## Crystals of four elements: selection of a crystal with a given band gap

This search concerns 13 crystals of four elements, of which one with a band gap within 0.06 eV of 0.36 eV is to be found. Each candidate is evaluated separately in Elk 10.4.9 with WC. All structures were relaxed beforehand with PBEsol, and these geometries were kept for the present calculations.

The mean atomic mass of each candidate is already known and is listed below.

| candidate | structure | mean atomic mass (u) |
|---|---|---|
| TaCu3Se2S2 | Cmm2 | 74.21 |
| YAgSO | Pmm2 | 61.21 |
| LiGaCdPt | F-43m | 96.04 |
| LaAgNCl | R3m | 74.06 |
| Zn4Cu2AuPt | Pmmm | 97.58 |
| AlGaSbAs | R3m | 73.35 |
| AlInAsP | Pmm2 | 61.92 |
| HfMoCO | P3m1 | 75.61 |
| Ge3TeSeS | Cm | 76.09 |
| GaTlTeSe | P4mm | 120.17 |
| Cd4TeSeS2 | P-4m2 | 90.04 |
| HfMoPC | P3m1 | 79.36 |
| AlIn2SbAs2 | Imm2 | 88.04 |

In earlier results for crystals of four elements, the mean atomic mass and the band gap mostly move in opposite directions: a higher mean atomic mass goes with a smaller band gap. This trend is used in selecting the next candidate.

Starting with YAgSO, a value of 0.59 eV was obtained. Since the value was above the target, AlGaSbAs was tried next, with a higher mean atomic mass of 73.35 u. The result was 0.35 eV. The value falls within the tolerance, so the search was stopped at this crystal.